A target band gap among crystals of space group Imm2

The question here is which of 13 crystals of space group Imm2 has a band gap of 1.838 eV, within 0.100 eV. The band gap is calculated with TASK in VASP, one candidate at a time. The structures used here are not relaxed with the same method. They were relaxed earlier with r2SCAN.

Each candidate's mean atomic mass is known in advance and appears in the table below.

```
candidate   mean atomic mass (u)
Ga2InAs3                   79.84
Ga2Se3                     75.27
Ga2InSb3                  103.26
Ga2Se2S                    65.89
BaSrRu2O6                  52.31
AlGaCu2O4                  35.97
ZnCdHgS3                   79.09
ZnCdHgTe3                 126.86
ZnCdHgSe3                 102.55
Cu2SnTe3                  104.77
Ga2InN3                    49.38
GaIn4Bi2P3                103.99
Al2Se2S                    48.79
```

We rely on a trend seen in earlier results for crystals of space group Imm2. Those with a higher mean atomic mass mostly have a smaller band gap.

The search begins with Ga2Se2S, and the result is 2.638 eV. Since the result exceeds the target, the next choice is Ga2InAs3, whose mean atomic mass of 79.84 u is higher. It yields 1.044 eV. A linear estimate from the last two results points to a mean atomic mass of about 72.89 u. The closest candidate left is Ga2Se3, at 75.27 u. It gives 1.834 eV. That matches the target of 1.838 eV, so this crystal is the one sought.